Using SevenNet-l3i5 in SevenNet 0.13.0, we calculate the volume per atom of 11 crystals that contain hafnium one by one until one reaches 22.232 Å³ within 0.500 Å³.

The mean atomic mass of each candidate is already known:

\begin{tabular}{lr}
\hline
candidate & mean atomic mass (u) \\
\hline
HfSi5Ge6 (C2) & 62.89 \\
Hf3Al3C5 (P6\_3/mmc) & 61.50 \\
HfTi4N5 (R-3m) & 44.00 \\
Hf2Cd (I4/mmm) & 156.46 \\
HfTaC2 (P4/mmm) & 95.87 \\
HfTiN2 (P-6m2) & 63.59 \\
Mg2HfGeO6 (R3) & 39.57 \\
HfTa2Si6 (C222) & 78.77 \\
HfVNiPt5Si8 (Pm) & 93.01 \\
ZrHf2SnO8 (I-42m) & 57.91 \\
HfSi2N4 (Cc) & 41.53 \\
\hline
\end{tabular}

Among crystals that contain hafnium, a higher mean atomic mass has mostly gone with a larger volume per atom in earlier results, and the choice follows this.

We start with ZrHf2SnO8. Its volume per atom comes out as 11.627 Å³.

This is too low, so next is a crystal with a higher mean atomic mass: Hf2Cd, with 156.46 u. It gives 21.921 Å³.

The target of 22.232 Å³ is met, and the search ends with this crystal.